Which biaxial strain in the (0001) plane brings the strain normal to the plane of Ca4Li2ZnCd (R-3m) to 1.02 %, within 0.10 %, can be answered with PET-MAD-S 1.6 calculations in UPET, and that is what was done here. Runs are only possible at -3, -1.5, +1.5 and +3 %, so the answer has to come from one of those settings.

At +3 %, the first result is -1.19 %.

Because a crystal that is stretched in a plane usually gets thinner across it, a result that is too low points toward +1.5 %. Running that setting gives -0.62 %.

A linear estimate from the last two results points to roughly -2.8 %. Running at -3 %, the nearest setting to that, gives 1.70 %.

A straight line through the last two runs reaches the target at about -1.7 %. The nearest available setting is -1.5 %, which gives 0.96 %.

The result is within the tolerance, which ends the search after four runs.